The question is which of 13 crystals of two elements has a density of 7.68 g/cm³, within 0.30 g/cm³. We calculate the density one candidate at a time, with r2SCAN in VASP. We already know the mean atomic mass of all candidates, as follows.

| candidate | structure | mean atomic mass (u) |
|---|---|---|
| LaTe | NiAs type | 133.25 |
| Ta2Al3 | I4/mmm | 88.57 |
| FeP | Pnma | 43.41 |
| MgS | P3m1 | 28.18 |
| FeTe | NiAs type | 91.72 |
| GaFe3 | Fm-3m | 59.31 |
| Pd7Se2 | P2_1/c | 100.32 |
| NdN | rock salt | 79.12 |
| SnO2 | I4_1/amd | 50.24 |
| Ta3Si5 | Pmmm | 85.41 |
| In2Rh | P4/mmm | 110.85 |
| B2O3 | P3_121 | 13.92 |
| V3Re | P4/mmm | 84.76 |

Earlier results for crystals of two elements show that those with a higher mean atomic mass mostly have a higher density, and this guides the choice. We start with SnO2, which gives 6.14 g/cm³. Since the value is too low, we pick a candidate with a higher mean atomic mass. That is NdN, at 79.12 u, which yields 7.86 g/cm³. That settles it: NdN, at 7.86 g/cm³, meets the target after two runs.